Which of 17 crystals that contain niobium has a mean nearest-neighbour distance of 2.24 Å, within 0.02 Å? We answer this by calculating one candidate at a time with PBEsol in GPAW 26.7.0. For every candidate, the mean atomic mass is known beforehand. It is given in the following table.

```json
[
  {"candidate": "TaNbV2Si4", "structure": "Pmmm", "mean atomic mass (u)": 61},
  {"candidate": "NbCo6Ge6", "structure": "P6/mmm", "mean atomic mass (u)": 68},
  {"candidate": "TaNbC2", "structure": "P-6", "mean atomic mass (u)": 74},
  {"candidate": "Ti3NbSi8", "structure": "C222", "mean atomic mass (u)": 38},
  {"candidate": "TiNbCl6", "structure": "Fm-3m", "mean atomic mass (u)": 44},
  {"candidate": "NbSi7C8", "structure": "P3m1", "mean atomic mass (u)": 24},
  {"candidate": "NbW3", "structure": "P4/mmm", "mean atomic mass (u)": 161},
  {"candidate": "TaNb3", "structure": "Fm-3m", "mean atomic mass (u)": 115},
  {"candidate": "TaNb3VN5", "structure": "Cm", "mean atomic mass (u)": 58},
  {"candidate": "TaNb2P3", "structure": "Cc", "mean atomic mass (u)": 77},
  {"candidate": "Ti2NbRu3", "structure": "P4/mmm", "mean atomic mass (u)": 82},
  {"candidate": "Zr3NbN4", "structure": "P4/mmm", "mean atomic mass (u)": 53},
  {"candidate": "TiNb3CN3", "structure": "P4/mmm", "mean atomic mass (u)": 48},
  {"candidate": "NbMoN2", "structure": "I4_1/amd", "mean atomic mass (u)": 54},
  {"candidate": "Nb3Co2Mo", "structure": "Fmm2", "mean atomic mass (u)": 82},
  {"candidate": "NbGa2", "structure": "P6/mmm", "mean atomic mass (u)": 77},
  {"candidate": "Ta3Nb3Al2", "structure": "R32", "mean atomic mass (u)": 109}
]
```

To guide the choice, we rely on a trend seen in earlier results for crystals that contain niobium: where the mean atomic mass is higher, the mean nearest-neighbour distance is mostly larger as well.

Run 1: Ti2NbRu3, which gives 2.65 Å.

Too high. The next candidate should have a lower mean atomic mass, so we take NbSi7C8, whose mean atomic mass is 24 u. Result: 1.90 Å.

The last two results, on a straight line, point to a mean atomic mass of roughly 50 u. Among those left, TiNb3CN3 is closest (48 u). Result: 2.18 Å.

Linear estimate from the last two points: a mean atomic mass of about 53 u. The closest remaining candidate is Zr3NbN4, at 53 u, and it yields 2.23 Å.

This value matches the target of 2.24 Å, so the crystal is the one sought, and we stop here.